**Determining the biaxial strain in the (10-10) plane needed for a given density of YZnPO (R-3m)**

Here the aim is to adjust the biaxial strain in the (10-10) plane until the density of YZnPO (R-3m) comes within 0.010 g/cm³ of 5.298 g/cm³. Each run is a calculation with PET-OMAD-S in UPET. In the present case, a calculation can be run at -1.6, -0.8, 0, +0.8 and +1.6 % only.

The first run, at 0 %, gives 5.221 g/cm³. Our result is too low, and we use what is known to decide the next step. As stretching a crystal usually lowers its density, the appropriate setting is −0.8 %. With it we obtain 5.275 g/cm³.

We moved the right way, but not far enough. The next run is therefore at −1.6 %, further on, and gives 5.330 g/cm³. The search ends without a setting that meets the tolerance. The target of 5.298 g/cm³ lies between the results for −1.6 % and −0.8 %, which are neighbouring settings, but neither result is close enough. The closer of the two is −0.8 %, with 5.275 g/cm³. A straight line between the two results reaches the target at about −1.13 %.

The following table summarizes the runs discussed so far, arranged in the sequence in which they were performed.

| strain (%) | density (g/cm³) |
|---|---|
| 0 | 5.221 |
| −0.8 | 5.275 |
| −1.6 | 5.330 |